The question addressed here is at which biaxial strain in the (111) plane the minimum direct gap of SrTiO3 (cubic perovskite) reaches 3.45 eV, within 0.01 eV, and it is answered by HSE06 calculations in the unnamed plane-wave code. Before these calculations were carried out, the crystal structures had been relaxed with a different method, r2SCAN. Calculations are available only at -4.5, -3, -1.5 and 0 %, so the answer can be given only in terms of these settings.

The first run, at 0 %, gives 3.70 eV.

The opening run used a setting at the limit of the range, and its value turned out to be too high. This left only one side of the range open, so the search moved on to -3 %, where the value was 3.57 eV.

The last two runs, joined by a straight line, suggest that the target lies at about -5.8 %. The next run therefore uses -4.5 %, the nearest setting available, and gives 3.45 eV.

No further calculation is required, as this result already lies within the tolerance.